# A survey of sheets that contain zirconium for a prescribed ionisation energy

Among 13 sheets that contain zirconium, a crystal is sought with an ionisation energy of 6.54 eV, within a tolerance of 0.09 eV. The ionisation energy of each candidate is calculated in turn with LDA, using CP2K.

The candidates, together with their band gaps from earlier calculations, are listed below.

```
candidate,form,band gap (eV)
ZrTiSn2Se8,single layer,0.4
ZrBr2,single layer,0.6
Zr3Se4S2,single layer,0.4
Zr2Se3S,2 layers,0.2
ZrS2,"parallel, S over a deeper S",0.8
Zr3Se2S4,2 layers,0.5
ZrSe2,single layer,0.3
ZrBrN,3 layers,1.7
ZrCl2,single layer,0.5
ZrNCl,single layer,1.9
ZrS3,single layer,1.0
ZrI2,single layer,0.4
ZrTiSn2S8,2 layers,0.6
```

For sheets that contain zirconium, earlier results suggest that a larger band gap usually accompanies a higher ionisation energy, and the candidates are chosen with this in mind.

The search begins with ZrNCl, whose ionisation energy is calculated to be 6.95 eV. Being too high, this value points to a crystal with a smaller band gap. ZrBrN, with 1.7 eV, is calculated next and gives 6.71 eV. This result is too high, so a crystal with a smaller band gap is taken next: ZrS2, with a band gap of 0.8 eV. It gives 6.51 eV. With this value, the crystal meets the target of 6.54 eV and the search is complete after three runs.